# MgO (rock salt): matching a target volume per atom by varying the biaxial strain in the (110) plane

The question was at which biaxial strain in the (110) plane the volume per atom of MgO (rock salt) reached 9.891 Å³, within 0.020 Å³. We answered it with MACE-MPA-0 calculations in MACE. Runs were possible only at -0.8, 0, +0.8 and +1.6 %.

A first run at 0 % came out at 9.640 Å³. We had a value that was too low. The physics was clear: stretching a crystal usually gives it more volume. So +0.8 % came next. Its result was 9.763 Å³. A straight line through the last two runs reached the target at about +1.63 %. The nearest available setting was +1.6 %. It gave 9.890 Å³. This was within the tolerance. The search stopped.